For CdSnO3 (C2/m), the biaxial strain in the (100) plane required to bring the volume per atom to 14.36 Å³, within 0.02 Å³, was established by a series of MACE-MPA-0 calculations with MACE. The available settings are restricted to 0, +0.8, +1.6 and +2.4 %.

The search was started at 0 %, where 14.08 Å³ was found.

The value obtained so far was too low. Since stretching a crystal usually gives it more volume, the search moved to +1.6 %, which gave 14.37 Å³.

This is within the tolerance, and the search was therefore ended.